### Matching an ionisation energy specification within films that contain fluorine

Target: an ionisation energy of 5.21 eV, within 0.10 eV, among 11 films that contain fluorine. Each candidate is calculated in turn with PBEsol in SIESTA.

From earlier calculations, the mean nearest-neighbour distance of each candidate is:

```
candidate        crystal structure                              film  mean nearest-neighbour distance (Å)
SrF2(311)                 fluorite                            10.6 Å                                 2.37
CsNaF2(11-20)                 R-3m                             9.5 Å                                 2.42
Si4F(111)                        –  13 Å, H-capped, F at the surface                                 2.07
BaSrI2F2(11-20)               R-3m                             8.5 Å                                 2.83
Cs2PtBr4F2(110)                  –             8 Å, F at the surface                                 2.47
CdF2(110)                 fluorite                             7.7 Å                                 2.28
CaF2(111)                 fluorite                             6.3 Å                                 2.33
BaSrF4(11-20)                 R-3m                             8.6 Å                                 2.47
MgF2(100)                   rutile                             6.9 Å                                 1.96
PbF2(001)                 P4_12_12                            12.1 Å                                 2.37
CsAsF6(11-20)                  R-3                             3.7 Å                                 1.95
```

Among films that contain fluorine, a larger mean nearest-neighbour distance has mostly gone with a lower ionisation energy in earlier results, and the search uses this as a guide. First up is BaSrF4(11-20), at 6.06 eV. That is too high, so a crystal with a larger mean nearest-neighbour distance is next: BaSrI2F2(11-20), with a mean nearest-neighbour distance of 2.83 Å. It gives 5.27 eV. Target of 5.21 eV met. This crystal is the one the search was after.